# Adjusting the volume per atom of HfTi3Si4 (Pm) by biaxial strain in the (001) plane

The question for HfTi3Si4 (Pm) is at which biaxial strain in the (001) plane its volume per atom reaches 15.9 Å³, within 0.1 Å³. We answer it with PET-MAD-S 1.6 calculations in UPET. It is worth keeping in mind that the runs are limited to a fixed set of settings, namely -1.5, 0, +1.5 and +3 %.

A first calculation at 0 % yields 15.4 Å³.

As stretching a crystal usually gives it more volume, and the present value is too low, the search moves towards +3 %. With this setting we obtain 15.9 Å³.

With this value inside the tolerance, the search is complete after two runs.